Screening crystals that contain magnesium for a target formation energy

Task: find which of 10 crystals that contain magnesium has a formation energy of -1.6715 eV/atom, within 0.0600 eV/atom. The formation energy is calculated for one candidate at a time with PBEsol in VASP 6.6.1.

The following mean nearest-neighbour distances come from earlier calculations on the candidates.

| candidate | mean nearest-neighbour distance (Å) |
|---|---|
| MgCu2SnS4 (I-4) | 2.32 |
| CsNaMgSe2 (P-4m2) | 2.93 |
| Mg3Pb5O8 (Imm2) | 2.10 |
| MgZnCdO3 (P-3m1) | 2.17 |
| MgZn4CdO6 (R3) | 1.99 |
| RbKLa2Mg4O8 (I4/mmm) | 2.20 |
| Mg2CdAg (Heusler) | 2.91 |
| MgHg3Te4 (Cm) | 2.81 |
| Mg2CdCuO4 (Pm) | 1.98 |
| Mg2ZnCdTe4 (P-4m2) | 2.74 |

Earlier results for crystals that contain magnesium indicate that those with a larger mean nearest-neighbour distance mostly have a higher formation energy, and the search uses this. First, MgCu2SnS4 is calculated. Its formation energy is -0.6290 eV/atom. Too high. A candidate with a smaller mean nearest-neighbour distance is next, Mg2CdCuO4 (1.98 Å), which gives -1.6549 eV/atom. Mg2CdCuO4 meets the target with -1.6549 eV/atom.